## Locating the pressure that gives TaNbW2 (F-43m) a chosen minimum optical phonon frequency

For TaNbW2 (F-43m), the question is which pressure gives a minimum optical phonon frequency of 177.49 cm⁻¹, to within 0.70 cm⁻¹. It is answered with PBEsol calculations in GPAW 26.7.0. Only the following settings can be calculated: 0, 3, 6 and 12 GPa.

First run: 162.89 cm⁻¹ at 0 GPa.

The first run used a setting at one end of the available range, and its value was too low. Only settings on one side therefore remain, and the next is 6 GPa, which gives 171.10 cm⁻¹.

By a linear estimate the target lies at about 10.7 GPa. The nearest setting is 12 GPa, and it returns 177.52 cm⁻¹.

The result is close enough to the target, and no further runs are needed.

For reference, the runs are tabulated here in the sequence in which they were made.

```
pressure (GPa)  min. optical phonon at Γ (cm⁻¹)
0                                        162.89
6                                        171.10
12                                       177.52
```